I searched 10 point defects in crystals that contain titanium for one with a defect formation energy of 3.02 eV, allowing 0.20 eV either way. The defect formation energy of each candidate came from a separate PBEsol calculation in VASP 6.6.1. Here is the outward shift of the neighbours of each candidate, taken from earlier calculations:

| candidate | crystal structure | defect | mean outward shift of neighbours (Å) |
|---|---|---|---|
| TiSn3Te4S4 | R3m | S vacancy (next to 3 Sn), cell of 23 atoms | -0.06 |
| ZrTiN2 | P4/mmm | Zr-on-Ti antisite, cell of 32 atoms | 0.05 |
| HfTiN2 | P4/mmm | Hf vacancy, cell of 31 atoms | 0.02 |
| CaTi4P6O24 | R-3 | Ti vacancy (site 1 of 2), cell of 34 atoms | 0.16 |
| Ti2GaC | P6_3/mmc | C vacancy, cell of 31 atoms | 0.06 |
| TiPdSi2 | Pmn2_1 | Ti vacancy, cell of 31 atoms | -0.07 |
| TiRh3 | Cu3Au type | Rh vacancy, cell of 31 atoms | -0.02 |
| TiTa2NbC4 | R3m | Ti-on-Ta antisite (site 2 of 2), cell of 32 atoms | -0.02 |
| Ti2NbAl12Mo | Pmmm | Al-on-Ti antisite, cell of 32 atoms | 0.03 |
| TiMo3N4 | P6_3/mmc | N vacancy (next to 6 Mo), cell of 31 atoms | 0.03 |

Among point defects in crystals that contain titanium, a larger outward shift of the neighbours has mostly gone with a higher defect formation energy in earlier results. I used that to guide the choice.

For the first run I took the Ti vacancy in TiPdSi2, and the result is 1.89 eV. The result is below the target. I therefore moved to a crystal with a larger outward shift of the neighbours, namely the S vacancy in TiSn3Te4S4 (-0.06 Å), which gives 1.23 eV. The result for the S vacancy in TiSn3Te4S4 moved away from the target, against the rule of thumb, so the outward shift of the neighbours is not all that counts. The search goes on. Since the value falls short, the next candidate is the Ti-on-Ta antisite in TiTa2NbC4, whose outward shift of the neighbours of -0.02 Å is larger. The result is -0.88 eV. Against expectation, the result for the Ti-on-Ta antisite in TiTa2NbC4 is further from the target. The outward shift of the neighbours is evidently not the whole story, so the search continues. Since the value falls short, the next candidate is the Al-on-Ti antisite in Ti2NbAl12Mo, whose outward shift of the neighbours of 0.03 Å is larger. The result is 2.87 eV. That is close enough to 3.02 eV, so the search stops with this crystal.